It is asked at which biaxial strain in the (010) plane the density of Mg3ZnO4 (Pmm2) reaches 3.760 g/cm³, within 0.007 g/cm³. The question is answered by calculations with PBEsol in VASP 6.6.1. The settings open to calculation are restricted to -1.5, -0.75, 0, +0.75 and +1.5 %.

The starting point is 0 %, for which 3.774 g/cm³ is found.

Because the current result is too high and stretching a crystal usually lowers its density, the search proceeds to +0.75 %. The value found there is 3.739 g/cm³.

The search ends without a setting that satisfies the tolerance. The target of 3.760 g/cm³ is enclosed by the results for 0 % and +0.75 %, two neighbouring settings, and the smaller deviation is found at 0 %, where the value is 3.774 g/cm³. Linear interpolation places the target at about +0.30 %.